This search concerns TaNbC2 (P-6m2): which biaxial strain in the (0001) plane brings its density to 10.359 g/cm³, within 0.030 g/cm³? Each run is a calculation with PET-MAD-S 1.6 in UPET 0.3.1. Runs can be carried out at the following settings only: -1.5, -0.75, 0, +0.75 and +1.5 %.

A first run is made at −0.75 %. It gives 10.760 g/cm³. It is known that stretching a crystal usually lowers its density. With the current value too high, this points to +0.75 % as the next setting, which gives 10.502 g/cm³. A linear estimate through the two latest runs gives about +1.58 %. The run at the nearest setting, +1.5 %, yields 10.379 g/cm³. This is within the tolerance, and the search ends here.